Which biaxial strain in the (110) plane gives ZnO (zinc blende) the wanted maximum zone-centre phonon frequency without LO shift

For ZnO (zinc blende), we vary the biaxial strain in the (110) plane and calculate the maximum zone-centre phonon frequency without LO shift with WC in GPAW until it meets 392 cm⁻¹, within 3 cm⁻¹. Our setup supports runs at -4.5, -3, -1.5 and 0 % only.

The first run, at -3 %, gives 419 cm⁻¹. This is too high, and one run does not show which way to move, so the second run goes to 0 %. It gives 386 cm⁻¹. Between -3 % and 0 % the result crosses the target, so we run at -1.5 % and get 402 cm⁻¹. The target of 392 cm⁻¹ lies between the results for -1.5 % and 0 %, which are neighbouring settings, but neither result falls within the tolerance. The closest is 0 %, with 386 cm⁻¹. A straight line between the two results reaches the target at about -0.6 %.